Finding the strain along [010] under uniaxial stress at which HfSnO4 (Cmmm) reaches a target density

The goal is a density of 7.974 g/cm³ for HfSnO4 (Cmmm), within 0.005 g/cm³, by adjusting the strain along [010] under uniaxial stress. The runs below were done with PBE in VASP 6.6.1. Of all the settings one might want, only -1.5, -1, -0.5 and 0 % can actually be computed.

The first calculation is at 0 % and yields 7.882 g/cm³. The value so far is too low. Since stretching a crystal usually lowers its density, the next setting to try is −1 %, which gives 7.943 g/cm³. A straight line through the last two runs reaches the target at about −1.51 %. The nearest available setting is −1.5 %, which gives 7.974 g/cm³. That counts as a match for the target, and the search is finished after three runs.